# Finding a crystal among crystals that contain vanadium that has the wanted shear modulus

The aim is to find, among 9 crystals that contain vanadium, one with a shear modulus of 174 GPa, within 5 GPa. We calculate the shear modulus for one candidate at a time with SevenNet-l3i5 in SevenNet.

Earlier calculations give the formation energy of each candidate, listed below.

```
candidate          formation energy (eV/atom)
TaVSiC (R3m)                            -0.53
VWCN (Pmm2)                             -0.55
VMn2 (P6_3/mmc)                         -0.19
Y2V2AlSb (Amm2)                         -0.29
VCoNiSi6 (I4mm)                         -0.38
VIr3 (Cu3Au type)                       -0.46
HfTiVN3 (P-3m1)                         -1.50
NbVW2 (P2/m)                            -0.04
VCo3N (Pm-3m)                           -0.13
```

Among crystals that contain vanadium, a higher formation energy has mostly gone with a lower shear modulus in earlier results, and the search uses that as a guide.

Starting with VMn2, we get 81 GPa. Since that is too low, we pick VWCN, whose formation energy is lower at -0.55 eV/atom. Its result is 177 GPa. So this is the crystal we were looking for.